The goal is a minimum direct gap of 1.496 eV for CdS (zinc blende), within 0.008 eV. We change the shear strain between [001] and [110] and calculate the minimum direct gap with r2SCAN, using the unnamed code. Only the settings 0, +2.25, +4.5 and +6.75 % can be used for the runs.

The first run is at 0 %. It gives 1.543 eV.

The first run used the setting at one end of the range, and its value is too high. Only settings on one side are left. The next run uses +2.25 %. It gives 1.497 eV.

This lies within the tolerance. The search took two runs.